This search uses PBE in Quantum ESPRESSO to calculate the density of states near the Fermi level of 8 films that contain niobium, one at a time, until one comes to 0.99 states/eV per atom within 0.03 states/eV per atom.

The table below shows each candidate's mean nearest-neighbour distance, as found in earlier calculations.

| candidate | crystal structure | film | mean nearest-neighbour distance (Å) |
|---|---|---|---|
| NbReSi4(100) | C2/m | 4.0 Å | 2.56 |
| Nb3Mo4(001) | C2/m | 7.1 Å | 2.66 |
| Nb3AsP2(010) | Imm2 | 5.1 Å | 2.48 |
| Nb3Te4(0001) | P6_3/m | 3.6 Å | 2.75 |
| TaNb2N3(10-10) | P-62m | 8.9 Å | 2.11 |
| Nb5Fe2(001) | – | 12 Å, Fe at the surface | 2.72 |
| NbAlC2(0001) | – | 9 Å, Al at the surface | 2.13 |
| TaNbCN(11-20) | P3m1 | 7.5 Å | 2.14 |

Previous results for films that contain niobium point to a simple pattern. Where the mean nearest-neighbour distance is larger, the density of states near the Fermi level is mostly higher as well, and the search follows that. The search opens with NbAlC2(0001), and the result is 0.28 states/eV per atom. That is too low, so a crystal with a larger mean nearest-neighbour distance is next: Nb3Mo4(001), whose mean nearest-neighbour distance is 2.66 Å. It gives 1.05 states/eV per atom. Joining the last two results with a straight line suggests a mean nearest-neighbour distance near 2.62 Å. Among those left, NbReSi4(100) is nearest with 2.56 Å. It comes out at 1.00 states/eV per atom. That is a match, which ends the search after three runs.